Calculations with MACE-MPA-0 in MACE are used to find which of 12 crystals of space group P4/mmm that contain carbon has a shear modulus of 98.56 GPa to within 5.00 GPa, treating one candidate at a time. For each candidate, the formation energy has already been calculated. The values are as follows.

| candidate | formation energy (eV/atom) |
|---|---|
| TaVC2 | -0.5465 |
| Ta2NbVC4 | -0.5900 |
| Mn6GePbC2 | -0.0387 |
| HfCrC2 | -0.2569 |
| Ti6ZnAlC2 | -0.5574 |
| TiVC2 | -0.7083 |
| NbV3C4 | -0.4140 |
| TiTaSiC | -0.0905 |
| TiTaC2 | -0.8211 |
| TiNbC2 | -0.7412 |
| ZrHfSiC | -0.3427 |
| Zr2CO | -1.7720 |

Earlier results show a trend for crystals of space group P4/mmm that contain carbon: those with a higher formation energy mostly have a lower shear modulus. Candidates are chosen with this in mind. The first calculation concerns Mn6GePbC2. Its shear modulus comes out at 65.25 GPa. As the value is too low, a candidate with a lower formation energy is selected, namely ZrHfSiC, with -0.3427 eV/atom. Its result is 96.16 GPa. The result matches the target of 98.56 GPa within the tolerance, so this crystal is the one sought, found after two runs.